The aim was to find, among 13 crystals of the Cu3Au type, a crystal with a shear modulus of 19 GPa within 2 GPa. Calculations used PET-MAD-S 1.6 in UPET, one candidate after another. Earlier calculations provide the volume per atom for all candidates. The table lists them.

```
candidate  volume per atom (Å³)
ZnPt3                      14.8
Cu3Pt                      12.5
AuPt3                      15.8
Au3Pt                      17.1
NaCd3                      22.7
Pt3Sn                      16.2
AgPt3                      15.7
LaSn3                      27.2
Au3Pd                      17.1
ScPd3                      15.7
ThY3                       32.5
NaPb3                      29.4
Cu3Pd                      12.4
```

Among crystals of the Cu3Au type, a larger volume per atom mostly goes with a lower shear modulus, according to earlier results. This trend guided the search. The first calculation, for ScPd3, gives 61 GPa. The result exceeds the target. NaPb3, with its larger volume per atom of 29.4 Å³, gives 12 GPa. A straight line through the last two results points to a volume per atom near 27.4 Å³. The nearest candidate left is LaSn3 (27.2 Å³), and it gives 21 GPa. It is therefore the crystal we were looking for. The search took three runs.